The aim is to find the share of P replaced by As at which the lattice parameter c of AlIn3SbP3 (Amm2) reaches 12.0402 Å, within 0.0200 Å. This is determined by calculations with PET-MAD-S 1.6 in UPET. Calculations can be carried out only at the following settings: 0, 33.3, 66.7, 83.3 and 100 %.

The search begins at 100 %, where the result is 12.2812 Å.
At the limit of the range the value obtained was higher than required. The search therefore moves inward to 83.3 %, for which the calculation gives 12.2241 Å.
Drawing a straight line through the two latest results gives about 30 % for the target. The run is made at 33.3 %, the nearest available setting, and yields 12.0755 Å.
The previous step fell short of the target in the correct direction. A run further on, at 0 %, yields 11.9834 Å.
Between the adjacent settings 0 % and 33.3 % the calculated value passes the target of 12.0402 Å, but neither result is within the tolerance. Interpolating linearly gives an estimated setting of about 21 %. The closest result obtained is that for 33.3 %, 12.0755 Å.